### Setting the lattice parameter c of Ge2N2O (Cmc2_1) by share of Ge replaced by Si

At what share of Ge replaced by Si does the lattice parameter c of Ge2N2O (Cmc2_1) reach 5.050 Å, within 0.010 Å? Calculations with r2SCAN in VASP 6.6.1 answer this. The available settings are 0, 25, 50, 75 and 100 %. No others can be computed.

The first run, at 0 %, gives 5.130 Å.

The result is too high, and the first run sat at the edge of the range. So only one direction is left. Running 50 % gives 4.984 Å.

A linear estimate from the last two points gives about 27 %. We run the closest available setting, 25 %, and get 5.055 Å.

This meets the target, 5.050 Å, within the tolerance. The search took three runs.